### Finding a crystal with a given longitudinal speed of sound among crystals of three elements

Which of 13 crystals of three elements has a longitudinal speed of sound of 3.18 km/s, within 0.20 km/s? The longitudinal speed of sound is calculated for one candidate at a time with PET-MAD-S 1.6+D3(BJ) in UPET 0.3.1.

The following table gives the volume per atom of the candidates, taken from earlier calculations.

```json
[
  {"candidate": "LiAsH6", "structure": "R-3", "volume per atom (Å³)": 8.79},
  {"candidate": "ZrSi3O8", "structure": "P2/m", "volume per atom (Å³)": 8.91},
  {"candidate": "Cs7KF8", "structure": "Fm-3m", "volume per atom (Å³)": 25.78},
  {"candidate": "CsSnCl3", "structure": "cubic perovskite", "volume per atom (Å³)": 33.94},
  {"candidate": "TaNbP2", "structure": "Imm2", "volume per atom (Å³)": 15.57},
  {"candidate": "Ga6As5P", "structure": "P3m1", "volume per atom (Å³)": 22.02},
  {"candidate": "YScN2", "structure": "P4/nmm", "volume per atom (Å³)": 12.97},
  {"candidate": "Cs2HgTe2", "structure": "Pbam", "volume per atom (Å³)": 47.49},
  {"candidate": "CaMoN2", "structure": "P6_3/mmc", "volume per atom (Å³)": 11.12},
  {"candidate": "CsYF4", "structure": "R-3m", "volume per atom (Å³)": 18.16},
  {"candidate": "CdSiAs2", "structure": "I-42d", "volume per atom (Å³)": 23.56},
  {"candidate": "AlGa2As3", "structure": "P3m1", "volume per atom (Å³)": 22.49},
  {"candidate": "Al4GaAs5", "structure": "Imm2", "volume per atom (Å³)": 22.56}
]
```

Among crystals of three elements, a larger volume per atom mostly goes with a lower longitudinal speed of sound, as earlier results show. We use this to choose among the candidates.

The first candidate is YScN2. Its longitudinal speed of sound comes out as 8.17 km/s.

The value exceeds the target, so a crystal with a larger volume per atom comes next. For Cs7KF8, with 25.78 Å³, the result is 3.06 km/s.

Cs7KF8 meets the target with 3.06 km/s. The search took two runs.